**Finding the thickness of a hydrogen-capped film with (110) faces that gives SiGe (zinc blende) a chosen ionisation energy**

Using HSE06@PBE in GPAW, we search for the thickness of a hydrogen-capped film with (110) faces at which the ionisation energy of SiGe (zinc blende) comes to 4.890 eV, allowing a deviation of 0.030 eV. The geometries rest on PBE, with which we relax each crystal before the calculations reported here. The calculations cover only the settings 4, 9.9, 15.9 and 21.8 Å.

A first calculation at 15.9 Å returns 4.825 eV. The value falls short of the target, and one point alone gives no direction. We therefore run at 21.8 Å and find 4.798 eV. Since the last change leads the wrong way, the next run goes to 9.9 Å on the other side. It yields 4.910 eV. This meets the target 4.890 eV within the tolerance and ends the search after three runs.